Looking among crystals that contain ruthenium for a given longitudinal speed of sound

We want to find, among 12 crystals that contain ruthenium, a crystal whose longitudinal speed of sound is 5.63 km/s, allowing 0.07 km/s. The longitudinal speed of sound is calculated for one candidate after another with PET-OMat-S in UPET.

We already know the mean atomic mass of all candidates, as follows.

```
candidate            mean atomic mass (u)
CoNi2RuSi8 (P4/mmm)                    42
Ni2PtRuSi2Ge2 (Pm)                     77
Ru2SiGe (P2_1)                         76
Ru4Te5Se3 (R3)                        107
Al4Ir2Ru2Mo (P3m1)                     88
Co3RuSi8 (R-3m)                        42
Mn3Ru3AsP2 (P-6)                       67
Sc2Fe3Ru3C2 (P-4m2)                    58
RuW7 (P-4m2)                          173
FeRuSb4 (P2_12_12)                    107
AgRu3 (I4/mmm)                        103
AlGaRu2 (Heusler)                      75
```

Earlier results for crystals that contain ruthenium show that those with a higher mean atomic mass mostly have a lower longitudinal speed of sound, and this guides the choice. The search begins with Sc2Fe3Ru3C2, whose longitudinal speed of sound turns out to be 6.20 km/s. Too high. The next candidate, Al4Ir2Ru2Mo, has a higher mean atomic mass of 88 u and gives 4.79 km/s. The straight line through the two most recent results meets the target at a mean atomic mass near 70 u. So Mn3Ru3AsP2 is next, at 67 u, and it gives 5.78 km/s. Treating the last two results as lying on a straight line, we expect the target near a mean atomic mass of 70 u. We take AlGaRu2, whose mean atomic mass of 75 u is closest, and get 5.95 km/s. The result for AlGaRu2 moved away from the target, against the rule of thumb, so the mean atomic mass is not all that counts. We continue with the search. We are above the target, so we move to a higher mean atomic mass and take Ni2PtRuSi2Ge2 (77 u). The result is 5.06 km/s. That is too low, so we turn to a crystal with a lower mean atomic mass: Ru2SiGe, whose mean atomic mass is 76 u. It gives 5.61 km/s. This is the crystal we were looking for, and the search ends here.